## A band gap to order: picking from crystals of space group P-3m1

To find which of 8 crystals of space group P-3m1 reaches a band gap of 2.83 eV, to within 0.09 eV, the candidates go through GLLB-SC calculations in GPAW one at a time. All geometries had first been relaxed with rVV10, a different method from the one used here. The mean atomic masses of all candidates are known from the start:

| candidate | mean atomic mass (u) |
|---|---|
| GeSb4Te7 | 121.07 |
| Sc2Ge2S5 | 43.94 |
| GeBi4Te7 | 150.15 |
| Sc2Ge2Te5 | 97.02 |
| Sc2Ge2Se5 | 70.00 |
| WTeSe | 130.14 |
| CdGe2Br6 | 81.90 |
| Ge2As2Te5 | 103.68 |

The search is guided by earlier results for crystals of space group P-3m1, in which a higher mean atomic mass usually came with a smaller band gap. Calculated first, WTeSe yields a band gap of 1.06 eV. That is too low, so the next candidate should have a lower mean atomic mass: CdGe2Br6, at 81.90 u. It gives 3.69 eV. The last two results, taken along a straight line, suggest a mean atomic mass of about 97.67 u. Among the remaining candidates, Sc2Ge2Te5 with 97.02 u lies closest. Its result is 1.27 eV. CdGe2Br6 gave the closest result, 3.69 eV, but it does not settle the question. The runs so far and the rule guiding the search suggest that the crystal in question would have a mean atomic mass from 81.90 u to 97.02 u. No untried candidate falls within those bounds, so the search ends here without a hit.